The aim of this search is a Debye temperature of 237.81 K within 7.00 K among 16 crystals of space group R3m. The Debye temperature of each candidate was calculated individually with PBEsol in the unnamed code. From earlier calculations, I have the following values of volume per atom for the candidates.

| candidate | volume per atom (Å³) |
|---|---|
| HfGeN2 | 13.0 |
| Cd5TeSeS3 | 27.1 |
| Al2Ga3SbP4 | 21.8 |
| Hf2GeSn | 21.8 |
| AlGa2In2As5 | 24.9 |
| Al4GaAs5 | 22.8 |
| GeTe | 26.2 |
| Ga7Sb2As2P3 | 23.1 |
| GaIn6P7 | 24.6 |
| Ga7Sb3As4 | 25.2 |
| ZnInAsTe | 28.1 |
| SrZnGaPt | 22.1 |
| Si3Sn | 23.3 |
| GaIn6As7 | 27.4 |
| GaIn6Sb7 | 33.8 |
| Sn4TeSeS6 | 24.8 |

I picked the next candidate using a trend seen in earlier results for crystals of space group R3m, where those with a larger volume per atom mostly have a lower Debye temperature.

1. For the first candidate, Si3Sn, the calculation gives 401.31 K.
2. Since the result exceeds the target, the next candidate has a larger volume per atom. I took ZnInAsTe (28.1 Å³) and obtained 228.04 K.
3. A straight line through the last two results puts the target at a volume per atom of about 27.8 Å³. Of the remaining candidates, GaIn6As7 comes nearest (27.4 Å³), and it gives 244.76 K.

With this result, the crystal meets the target value 237.81 K, and no further candidates were needed.